## Selecting one of the crystals that contain chlorine by its maximum zone-centre phonon frequency without LO shift

Out of 13 crystals that contain chlorine we seek one whose maximum zone-centre phonon frequency without LO shift is 666.0 cm⁻¹ to within 100.0 cm⁻¹, computing the maximum zone-centre phonon frequency without LO shift for one candidate at a time with r2SCAN+D3(BJ) in the unnamed plane-wave code.

Before the search starts, the volume per atom of the candidates is already available from earlier calculations. The values are collected here.

\begin{tabular}{lrr}
\hline
candidate & structure & volume per atom (Å³) \\
\hline
NbCl5 & P2\_1/c & 29.13 \\
Cu2GeCl6 & R-3 & 21.08 \\
H5C9Cl & P-1 & 10.27 \\
MgCl2 & CdI2 type & 22.05 \\
BiCl & C2/m & 31.41 \\
ZnCdCl4 & C2/m & 22.91 \\
As2H2C9S2Cl2 & P-1 & 15.93 \\
Au5HCl4 & I4/mmm & 23.62 \\
H5C9SClO & P-1 & 10.98 \\
MgCdCl4 & C2/m & 23.51 \\
CaClF & P4/nmm & 16.82 \\
YCl & P-3m1 & 27.71 \\
BeCl2 & Ibam & 21.86 \\
\hline
\end{tabular}

A guide for the search comes from earlier results for crystals that contain chlorine. Within this group, a larger volume per atom mostly goes with a lower maximum zone-centre phonon frequency without LO shift.

H5C9SClO is calculated first, and its maximum zone-centre phonon frequency without LO shift is 3213.3 cm⁻¹.

Since the value is too high, the next crystal should have a larger volume per atom. The choice is Au5HCl4, at 23.62 Å³, and it yields 225.8 cm⁻¹.

A straight line through the last two results puts the target at a volume per atom of about 21.76 Å³. Of the remaining candidates, BeCl2 comes nearest (21.86 Å³), and it gives 696.0 cm⁻¹.

BeCl2 is the crystal sought, with a value of 696.0 cm⁻¹ against a target of 666.0 cm⁻¹, found after three runs.